Which biaxial strain in the (0001) plane gives GaB4P2N3 (R3m) a density of 3.64 g/cm³? A result within 0.01 g/cm³ counts as a hit. Runs are made with GFN1-xTB in tblite. The calculations can be done only at 0, +1, +2 and +3 %.

We begin with +1 %. This gives 3.66 g/cm³. So far the result is too high. Since stretching a crystal usually lowers its density, we move to +3 %. The result is 3.55 g/cm³. The results at +1 % and +3 % lie on either side of the target. A run at +2 %, between them, gives 3.61 g/cm³. The target, 3.64 g/cm³, falls between the results for +1 % and +2 %. No setting lies between these two. Neither result is close enough. The best available is +1 %, which gives 3.66 g/cm³. Linear interpolation puts the target at about +1.4 %.